### Screening crystals of space group Cm for a given volume per atom

Among 10 crystals of space group Cm, the search looks for a volume per atom of 19.494 Å³, allowing 0.500 Å³. Each candidate is calculated separately with CHGNet 0.3.0+D3(BJ) in the chgnet package.

The candidates and their known mean atomic masses:

| candidate | mean atomic mass (u) |
|---|---|
| Mo2TeS3 | 69.3 |
| MgGe2PbN4 | 54.1 |
| MgZn3O4 | 35.6 |
| Cd7HgS8 | 77.7 |
| Zn5CdO6 | 44.6 |
| AlGa4InN6 | 42.1 |
| YAl2In2N5 | 44.3 |
| BiSbSe3 | 113.5 |
| ScAl4InN6 | 29.3 |
| Ga2AsP | 61.3 |

Previous results on crystals of space group Cm indicate that the volume per atom is mostly larger when the mean atomic mass is higher. This trend directs the search. Run 1: MgZn3O4, with a volume per atom of 12.052 Å³. The value is too low. The candidate Cd7HgS8 has a higher mean atomic mass, 77.7 u, and its result is 25.402 Å³. By a linear estimate, the target corresponds to a mean atomic mass of about 59.1 u. Among the remaining crystals, Ga2AsP at 61.3 u is closest. It gives 21.251 Å³. A straight line through the last two results puts the target at a mean atomic mass of about 54.4 u. Of the remaining candidates, MgGe2PbN4 comes nearest (54.1 u) and gives 13.600 Å³. The search ended without a match. From the results so far and the search rule, the wanted crystal should have a mean atomic mass between 54.1 u and 61.3 u. No untried candidate lies in that range. Closest result: Ga2AsP, with 21.251 Å³.